Screening of crystals that contain scandium for a target effective electron mass

An effective electron mass of 0.40 mₑ, within 0.07 mₑ, is sought among 12 crystals that contain scandium. For this purpose, the candidates are calculated individually with CP2K 2026.2 at the PBEsol level.

Earlier calculations provide the band gap of every candidate, as summarised in the table below.

```
candidate   structure  band gap (eV)
ScTaNbAlO8         Cm            3.3
La2ScAlO6      P4/mmm            2.7
LuScNb2O8          P2            3.5
Sc3GaIn2N6         R3            1.6
Y2ScBiO6           R3            3.2
LuScS3           R-3c            1.4
Sc4GaInN6          Cm            1.1
Sc2TaNbO8          P2            3.7
La5ScO9          P3m1            3.2
ScAl2BiO6          R3            2.7
Sc4ZnCdO8       F-43m            3.0
LuSc2AlO6       P-6m2            3.4
```

Earlier results for crystals that contain scandium show that those with a larger band gap mostly have a larger effective electron mass. This was used to guide the choice of candidates.

The search is started with Sc2TaNbO8, which gives 2.06 mₑ.

This result is too high, so a crystal with a smaller band gap is taken next: La2ScAlO6, with a band gap of 2.7 eV. It gives 0.44 mₑ.

This is within the tolerance of the target, 0.40 mₑ, and this crystal is therefore identified as the one sought. The search ended after two runs.